# A search over the biaxial strain in the (11-20) plane for a chosen minimum direct gap of K3I2Cl (P-3m1)

The question here is which biaxial strain in the (11-20) plane brings the minimum direct gap of K3I2Cl (P-3m1) to 3.70 eV within 0.01 eV, and we address it with PBEsol in ABINIT. Because the runs could be performed only at -2.4, -1.2, 0, +1.2 and +2.4 %, the search for the wanted value is restricted to these settings.

We begin at -1.2 %, which yields 3.80 eV. The value is too high. Because one run cannot indicate the direction, a second one at -2.4 % is needed, and it gives 3.83 eV.

From the last two runs, a linear estimate puts the target at roughly +2.8 %. At +2.4 %, the closest setting available, the result is 3.62 eV. Because the target lies between the results for -1.2 % and +2.4 %, we place the next run at +1.2 %, which gives 3.70 eV. That is close enough to the target of 3.70 eV, and the search is complete after four runs.

The following table summarizes each of the runs described above, listed in the order they were made.

| strain (%) | minimum direct gap (eV) |
|---|---|
| -1.2 | 3.80 |
| -2.4 | 3.83 |
| 2.4 | 3.62 |
| 1.2 | 3.70 |